The task is to find, among 11 crystals that contain bromine, one with a longitudinal speed of sound of 3.460 km/s, to within 0.040 km/s. Each candidate is calculated separately with AM05 in SIESTA 5.4.2. Earlier calculations give the volume per atom for every candidate, as listed below.

| candidate | structure | volume per atom (Å³) |
|---|---|---|
| CuAgBr2 | P-4m2 | 26.1 |
| Cu3AgBr4 | P-43m | 24.4 |
| AgBr | zinc blende | 30.3 |
| CuAg3Br4 | P-43m | 28.1 |
| KLaBrN | R3m | 25.3 |
| CsRbCd2Br6 | Fm-3m | 34.2 |
| Cs4I3Br | Im-3m | 46.4 |
| CsBr | CsCl type | 40.0 |
| KGeI2Br | P4/mmm | 37.9 |
| CuBr | zinc blende | 22.7 |
| Cs4IBr3 | Im-3m | 42.3 |

Earlier data on crystals that contain bromine show a tendency that helps here. Those with a larger volume per atom mostly have a lower longitudinal speed of sound, and the next candidate is chosen accordingly.

1. The first calculation, for Cu3AgBr4, gives a longitudinal speed of sound of 3.046 km/s.
2. That is too low, so the next candidate has a smaller volume per atom: CuBr, with 22.7 Å³. It gives 3.475 km/s.

This crystal meets the target of 3.460 km/s, and the search stops after two runs.